The question is at which pressure the density of SbTe3 (R3m) reaches 7.53 g/cm³, within 0.05 g/cm³. I answered it with PBEsol calculations in GPAW. The available settings for runs are 0, 2, 4 and 8 GPa, and no others.

The first setting is 2 GPa. The result is 7.27 g/cm³.

The value so far is too low. Since pressure raises the density, the next run was 4 GPa, which gave 7.55 g/cm³.

The result is within the tolerance. The search is finished after two runs.